Setting the mean nearest-neighbour distance of Al3Ni9C (P4/mmm) by variation of pressure

This entry records a search for the pressure at which Al3Ni9C (P4/mmm) has a mean nearest-neighbour distance of 2.2384 Å, to within 0.0010 Å. All runs use PBE in Quantum ESPRESSO. The accessible settings are limited to 0, 3, 6 and 9 GPa, and the answer is therefore confined to these values.

The initial run at 3 GPa returned 2.2279 Å. It is known that pressure usually brings the atoms closer together. As the present value is too low, the search moved to 0 GPa, which gave 2.2378 Å. The result agrees with the target of 2.2384 Å within the tolerance, so no further runs are needed. The search took two runs.